I wanted one of 9 crystals that contain yttrium with a formation energy of −3.5238 eV/atom, within 0.1000 eV/atom. The candidates were calculated one by one with LDA in GPAW. For each candidate, the volume per atom is already available from earlier calculations:

\begin{tabular}{lr}
\hline
candidate & volume per atom (Å³) \\
\hline
YRh3C (Pm-3m) & 13.77 \\
Y4P3S (Pm-3m) & 21.01 \\
LaYV2O8 (I-4m2) & 13.55 \\
Y3Ga3In2 (P-6m2) & 22.86 \\
Y2ScAlN4 (P-42m) & 14.43 \\
YGaN2 (P3m1) & 14.31 \\
LaYNb2O8 (C2) & 12.37 \\
YPd3 (Cu3Au type) & 16.18 \\
YGa2 (P6/mmm) & 19.65 \\
\hline
\end{tabular}

What helps here is that, in earlier results for crystals that contain yttrium, a larger volume per atom has mostly come with a higher formation energy. So the volume per atom can guide which one to check.

1. I started with YGa2, which gives −0.7262 eV/atom.
2. Since the result is above the target, I picked a crystal with a smaller volume per atom, LaYNb2O8 with 12.37 Å³, and got −3.5596 eV/atom.

It's within the tolerance, so this is the one. Total: two runs.